To find a density of 13.40 g/cm³ within 0.30 g/cm³ among 11 crystals of three elements, we calculated the candidates one at a time with MACE-MPA-0 in MACE 0.3.16.

For each candidate, the mean atomic mass is already available:

```
candidate  structure  mean atomic mass (u)
HfNb3O8         R-3m                  48.8
TiSiO4          Pmmm                  23.3
SnCO4           P321                  32.5
Zr2Hf3N5      I4/mmm                  78.8
GeSnO4            Cc                  42.6
NaS4I       I4_1/amd                  46.4
Na5In3O4        Cmmm                  43.6
LiInSe2         P3m1                  69.9
Hf2NbO6        P-3m1                  60.7
Hf3SnO8         P2/m                  65.2
PtIrGe2       Pmn2_1                 133.1
```

In earlier results for crystals of three elements, the ones with a higher mean atomic mass have mostly had a higher density too. We use this to pick the next candidate.

We start with NaS4I, which gives 2.69 g/cm³. Too low. We move to a higher mean atomic mass and try PtIrGe2 (133.1 u), which gives 13.57 g/cm³. This is the crystal the search was after, found after two runs.